Among 8 crystals that contain copper, we are looking for one whose minimum direct gap is 2.9 eV, to within 0.1 eV. Each candidate is calculated in turn with PBE0 in VASP 6.6.1. The atomic positions and cell shapes were relaxed in advance, using PBEsol. For every candidate, the mean atomic mass is known in advance and listed below.

| candidate | mean atomic mass (u) |
|---|---|
| CuBiO2 (P2_1/m) | 76.13 |
| BaCuSF (P4/nmm) | 62.98 |
| CuAgO (Cmcm) | 62.47 |
| GaTlCu2S4 (I-4) | 66.18 |
| Na6LiCuS4 (C2/m) | 28.06 |
| InCuW2O8 (P2) | 56.17 |
| Rb6CuAuO2 (P-6m2) | 80.53 |
| Cu2ZnSnSe4 (I-42m) | 78.38 |

Earlier results show that, for crystals that contain copper, the minimum direct gap is mostly smaller where the mean atomic mass is higher. This is the rule we use to pick candidates. Starting with BaCuSF, we find a minimum direct gap of 3.5 eV. The value lies above the target, so we turn to CuBiO2, whose mean atomic mass of 76.13 u is higher. It comes out at 2.9 eV. This crystal matches the target of 2.9 eV, so the search ends after two runs.